To determine at which biaxial strain in the (0001) plane the density of states near the Fermi level of La (hcp) comes to 1.877 states/eV per atom (within 0.006 states/eV per atom), we performed a series of r2SCAN calculations with GPAW. Runs can be carried out only at -0.8, 0, +0.8 and +1.6 %, with no intermediate settings.

Starting at +1.6 %, we obtain 1.928 states/eV per atom. With the first run placed at one end of the range of settings and its result too high, all remaining candidates lie on a single side. Among them, +0.8 % comes next, and it gives 1.894 states/eV per atom. The value approaches the target but does not yet reach it. Going further, to -0.8 %, gives 1.845 states/eV per atom. The linear estimate based on the last two runs is about +0.24 %, and the closest setting that can be used, 0 %, gives 1.865 states/eV per atom. The search ends without a setting inside the tolerance. The neighbouring settings 0 % and +0.8 % give results on either side of 1.877 states/eV per atom, and of these, 0 % is the closer, with 1.865 states/eV per atom. Linear interpolation between the two gives about +0.33 % for the target.